**Adjustment of the volume per atom of Cs2LiSbI6 (Fm-3m) by biaxial strain in the (001) plane**

This entry records the search for the biaxial strain in the (001) plane at which the volume per atom of Cs2LiSbI6 (Fm-3m) reaches 41.37 Å³, within 0.08 Å³. Each run is a PBEsol calculation performed in the unnamed plane-wave code. Calculations are available only at the following settings: -1.5, -0.75, 0, +0.75 and +1.5 %.

A first calculation at 0 % returns 40.94 Å³. So far the result is too low. It is known that stretching a crystal usually gives it more volume. The search therefore moves to +0.75 %, which yields 41.35 Å³. This lies within the tolerance around the target of 41.37 Å³, and the search ends after two runs.